## A target band gap among crystals that contain silicon

To find which of 13 crystals that contain silicon has a band gap of 2.107 eV within 0.200 eV, we run PBEsol+D3 calculations in SIESTA, one candidate at a time. The geometries were taken from an earlier relaxation carried out with PBE. For guidance, the table below gives the known mean atomic mass of every candidate.

```
candidate	structure	mean atomic mass (u)
SiGeN2O	Cm	29
Si3N4	P6_3/m	20
MgSiO3	R32	20
Si3Ge2O10	C2	26
Si3GeSn2N8	C2	36
SiO2	P2_12_12_1	20
SiO2	P3_121	20
Si2Ge2SN4O	Cm	31
SiC	zinc blende	20
Zn4SiGeO8	I-4	35
Cd2SiO4	Pbam	45
MgSiN2	Pna2_1	20
Si3N4	P31c	20
```

Among crystals that contain silicon, earlier results indicate that the mean atomic mass and the band gap tend to move in opposite directions. This is used to guide the choice.

1. The search opens with Si3N4 (P6_3/m), and its band gap is 3.925 eV.
2. Since the result is above the target, the next candidate should have a higher mean atomic mass. We pick SiGeN2O (29 u), which gives 3.346 eV.
3. That is too high, so we turn to a crystal with a higher mean atomic mass: Zn4SiGeO8, whose mean atomic mass is 35 u. It gives 2.224 eV.

So this crystal is the one sought, found in three runs.